The search looks for the biaxial strain in the (100) plane that brings the minimum direct gap of BiSbS3 (C2) to 1.798 eV within 0.008 eV, using r2SCAN calculations in VASP. The structures were relaxed beforehand with PBE. Runs are possible only at 0, +1.2, +2.4 and +3.6 %.

The search starts at 0 % with a result of 1.843 eV.

The first run was made at an end of the range, and its value exceeds the target. This leaves settings on one side only, and +1.2 %, run next, gives 1.803 eV. The tolerance is met, which completes the search after two runs.